**Solution: a crystal among crystals of space group P4/mmm with a set transverse speed of sound**

Among 11 crystals of space group P4/mmm, we look for one with a transverse speed of sound within 0.080 km/s of 1.705 km/s. Calculations with PBEsol in VASP are run for one candidate at a time.

From earlier calculations we know the mean nearest-neighbour distance of each candidate. These values are collected below.

\begin{tabular}{lr}
\hline
candidate & mean nearest-neighbour distance (Å) \\
\hline
Na2HCl & 2.6812 \\
InAu2Pd & 2.8708 \\
K2ICl & 3.3522 \\
Ba2TaSnO6 & 2.2094 \\
Li2AgN & 1.9776 \\
In2TeSe & 2.9983 \\
ScAl2InN4 & 2.1438 \\
Al3Co2Ir & 2.4817 \\
Y3Zn2Au & 3.0417 \\
KAgCl2 & 2.8916 \\
LiAsSe2 & 2.6276 \\
\hline
\end{tabular}

The choice is guided by earlier results for crystals of space group P4/mmm, in which a larger mean nearest-neighbour distance mostly comes with a lower transverse speed of sound.

The search starts with ScAl2InN4, which gives 5.304 km/s. Too high. A larger mean nearest-neighbour distance should help, so the next candidate is K2ICl, with a mean nearest-neighbour distance of 3.3522 Å. It gives 1.664 km/s. The search is therefore complete after two runs, and this crystal is the answer.